The task is to find a biaxial strain in the (100) plane for Sr4LiMg (I422). At that biaxial strain in the (100) plane, the mean nearest-neighbour distance should be 3.6092 Å, within 0.0030 Å. Calculations with PBEsol in VASP answer this. The settings at which a calculation may be performed are restricted to -1.5, 0, +1.5 and +3 %.

The first result is 3.5847 Å. It comes from the run at 0 %.
So far the result was too low. It is known that stretching a crystal usually moves its atoms apart. That pointed to +3 % as the next setting. The run gave 3.6107 Å.
This is within the tolerance. The search ends here.